Goal: a mean nearest-neighbour distance of 2.5419 Å for Cd5SeS4 (R3m), within 0.0050 Å, by choosing the pressure. Method: MACE-MPA-0, run in MACE. Runs are available only at 0, 2, 4 and 6 GPa.

The search starts at 6 GPa, which gives 2.5039 Å.
So far the value is too low. We know that pressure usually brings the atoms closer together. The search therefore moves to 4 GPa. The result is 2.5274 Å.
A straight line through the last two runs reaches the target at about 2.8 GPa. The nearest available setting is 2 GPa. It gives 2.5543 Å.
The target of 2.5419 Å is bracketed by 2 GPa and 4 GPa. There is no setting between these two. Neither result is within the tolerance. We report 2 GPa as closest, with 2.5543 Å. A straight line between the two results hits the target at roughly 2.9 GPa.